At what share of Cd replaced by Zn does the refractive index of CdCN2 (R-3m) reach 2.065, to within 0.004? We answer this with r2SCAN calculations in the unnamed code. Calculations are available only at 0, 33.3, 66.7 and 100 %, so the answer has to be one of these settings.

A first calculation at 100 % yields 2.119. The first run used a setting at the end of the available range, and its result was too high. Only settings on one side therefore remain, and the next to try is 33.3 %, which gives 2.066. That is close enough to 2.065, and the search stops after two runs.